### Target Young's modulus within a set of crystals that contain cobalt

Using VASP with r2SCAN, the Young's modulus is calculated for candidates from 11 crystals that contain cobalt, one at a time, until one reaches 84.26 GPa within 8.00 GPa.

The formation energy of each candidate is known from earlier calculations and is listed below.

| candidate | formation energy (eV/atom) |
|---|---|
| Nb4Co4Si3Ge (P-43m) | -0.6131 |
| CoPtO2 (R-3m) | -1.0950 |
| Ti2Co3Ir3 (R-3m) | -0.4176 |
| CoPtH6 (R-3) | 0.1339 |
| Co3PtSi4 (R3) | -0.4130 |
| FeCo2Pb (Heusler) | 0.2648 |
| ZrCo2 (cubic Laves) | -0.1593 |
| Ga4CoIr3 (Im-3m) | -0.3890 |
| CoGe2 (fluorite) | -0.0384 |
| CoPdO2 (R-3m) | -1.0979 |
| TiCo (CsCl type) | -0.4337 |

Among crystals that contain cobalt, a higher formation energy has mostly gone with a lower Young's modulus in earlier results. This trend is used to choose which candidate to try. Starting with CoPdO2 gives a Young's modulus of 249.76 GPa. Since the result is above the target, ZrCo2 is chosen next for its higher formation energy of -0.1593 eV/atom. Its result is 240.14 GPa. This is too high, so a crystal with a higher formation energy comes next: CoPtH6, whose formation energy is 0.1339 eV/atom. It gives 85.16 GPa. With this the search is complete after three runs: this is the crystal required.